# Crystals that contain iodine with a chosen maximum zone-centre phonon frequency without LO shift

Which of these 12 crystals that contain iodine has a maximum zone-centre phonon frequency without LO shift of 68.48 cm⁻¹, within 10.00 cm⁻¹? The maximum zone-centre phonon frequency without LO shift is calculated with PBEsol in VASP 6.6.1, one candidate at a time.

Earlier calculations already give the mean nearest-neighbour distance for every candidate, as listed here.

| candidate | mean nearest-neighbour distance (Å) |
|---|---|
| Zn2PI (R3m) | 2.39 |
| Ca2PI (R-3m) | 2.95 |
| MgZnAsI (P3m1) | 2.52 |
| Hg2IF (I4mm) | 2.37 |
| Cs2VPbI6 (Fm-3m) | 3.11 |
| K2Na2I2O (I4/mmm) | 2.59 |
| TlPI4 (Cmmm) | 2.85 |
| Sr2AsI (R-3m) | 3.17 |
| Cs2RbI3 (I4/mmm) | 3.72 |
| KAl4IO6 (P6/mmm) | 2.00 |
| BaLi4Se2I2 (P4/mmm) | 2.73 |
| K3IO (Pm-3m) | 2.85 |

For crystals that contain iodine, earlier results point to a simple pattern: the mean nearest-neighbour distance and the maximum zone-centre phonon frequency without LO shift tend to move in opposite directions. A larger mean nearest-neighbour distance mostly means a lower maximum zone-centre phonon frequency without LO shift, and the choice follows from that. Starting with Hg2IF, the calculation gives 392.30 cm⁻¹. To bring the value down, a crystal with a larger mean nearest-neighbour distance is needed. Ca2PI, with a mean nearest-neighbour distance of 2.95 Å, gives 254.62 cm⁻¹. That is above the target. Next comes Sr2AsI, with a larger mean nearest-neighbour distance of 3.17 Å, and it gives 151.87 cm⁻¹. Too high. Moving to a larger mean nearest-neighbour distance, the next choice is Cs2RbI3 (3.72 Å), which yields 70.12 cm⁻¹. This crystal is within the tolerance, and the search is complete.